# Which pressure brings the minimum optical phonon frequency of LiRh2As (Heusler) to a set value?

We look for the pressure that brings the minimum optical phonon frequency of LiRh2As (Heusler) to 190.25 cm⁻¹, with a tolerance of 1.00 cm⁻¹. Each run uses r2SCAN in GPAW 26.7.0. Only the settings 0, 3, 6 and 12 GPa are available for runs.

A first calculation at 0 GPa gives 163.29 cm⁻¹.

The first value is too low, and the setting behind it already lies at the edge of the range. The remaining candidates all lie on one side, and 3 GPa comes next. It yields 170.41 cm⁻¹.

A linear estimate from the last two runs points to about 11.4 GPa. You take the closest setting, 12 GPa, and get 189.69 cm⁻¹.

That meets the target within the tolerance. The search ends here, after three runs.